### Controlling the band gap of Na4CuPdF8 (P-1) through the biaxial strain in the (100) plane

To locate the biaxial strain in the (100) plane giving a band gap of 0.44 eV (within 0.01 eV) for Na4CuPdF8 (P-1), a series of PBEsol calculations was run in the unnamed code. The grid of settings comprised -1.6, -0.8, 0, +0.8 and +1.6 % only.

The search began at 0 %, where the value was 0.39 eV. Since the value was below the target and one run gave no indication of direction, a second calculation was performed at +1.6 %, yielding 0.27 eV. A straight line through the last two runs reached the target at about −0.67 %. The nearest available setting was −0.8 %, which gave 0.44 eV. This agreed with the target of 0.44 eV within the tolerance, and no more runs were needed after three runs.

Each calculation reported in this section appears in the table below, in the order in which it was run.

\begin{tabular}{lr}
\hline
strain (\%) & band gap (eV) \\
\hline
0 & 0.39 \\
1.6 & 0.27 \\
-0.8 & 0.44 \\
\hline
\end{tabular}